Calculations with MEAM (LAMMPS) were used to establish which pressure brings the lattice parameter a of Fe8Co7Ni (P4/mmm) to 2.834 Å, with a tolerance of 0.002 Å. Runs are restricted to 0, 3, 6 and 9 GPa.

A value of 2.824 Å is obtained in the first run, at 9 GPa. It is known that pressure usually shortens the lattice parameters. With the current value too low, 3 GPa is chosen next and yields 2.848 Å. A straight line through the last two runs reaches the target at about 6.5 GPa. The nearest available setting is 6 GPa, which gives 2.835 Å. With this value inside the tolerance, the search is complete.

In the table that follows, each run mentioned above appears in the order in which it was performed.

| pressure (GPa) | a (Å) |
|---|---|
| 9 | 2.824 |
| 3 | 2.848 |
| 6 | 2.835 |